At what biaxial strain in the (0001) plane does the volume per atom of GeSb4Te7 (P-3m1) reach 31.913 Å³, to within 0.070 Å³? We answer this with calculations using r2SCAN+rVV10 in VASP. In this exercise the calculations can be carried out only at the settings -2.4, -1.2, 0, +1.2 and +2.4 %, so the answer must be chosen from among these values.

We begin at -1.2 % and obtain 31.430 Å³.

At this stage the value is too low. It is known that stretching a crystal usually gives it more volume, and so the setting +1.2 % should bring the value closer to the target. The run gives 32.116 Å³.

The straight line through the two latest runs meets the target at about +0.5 %. Taking the nearest available setting, 0 %, we find 31.780 Å³.

No available setting meets the tolerance. The target of 31.913 Å³ lies between the results for the neighbouring settings 0 % and +1.2 %, but both miss it by too much. Of the two, 0 % comes closest, giving 31.780 Å³, and a straight-line interpolation between them places the target at about +0.5 %.